# The share of Sb replaced by P at which GaIn3Sb4 (Amm2) attains a prescribed longitudinal speed of sound

We determine the share of Sb replaced by P for which the longitudinal speed of sound of GaIn3Sb4 (Amm2) comes to 3.72 km/s, within 0.06 km/s, by a sequence of calculations with MACE-MPA-0 in MACE 0.3.16. At settings other than 0, 25, 50, 75 and 100 %, no runs could be done.

Starting at 0 %, one obtains 3.54 km/s.

The first run was made at one end of the available range of settings, and its value was too low. Only settings on one side therefore remain, and the next run, at 25 %, gives 3.70 km/s.

With this value the tolerance is met, and the search is complete.